## Search among crystals of space group P-6 for a given density

Among 11 crystals of space group P-6, we look for one with a density of 4.3 g/cm³, to within 0.2 g/cm³. Candidates are calculated one after another with LDA in VASP 6.6.1. The following table lists the mean atomic mass of the candidates, which is known beforehand.

| candidate | mean atomic mass (u) |
|---|---|
| Ti3Co3Si2Ge | 50 |
| Hf2Ru2AsP | 111 |
| Zr3Si3N8 | 34 |
| Hf3Co3Si2Ge | 93 |
| Zr2Ru2AsP | 82 |
| TaVC2 | 64 |
| TaMoN2 | 76 |
| Hf3Si3N8 | 52 |
| TaNbN2 | 75 |
| Ti2Ru2AsP | 67 |
| TaNb4VN6 | 57 |

The choice is guided by earlier results for crystals of space group P-6: in these, a higher mean atomic mass mostly comes with a higher density.

For TaNb4VN6, the first candidate, the calculated density is 8.9 g/cm³. Too high, so a lower mean atomic mass is chosen: Zr3Si3N8, at 34 u. Result: 4.2 g/cm³. This crystal meets the target 4.3 g/cm³ within the tolerance, so it is the one sought. The search ends after two runs.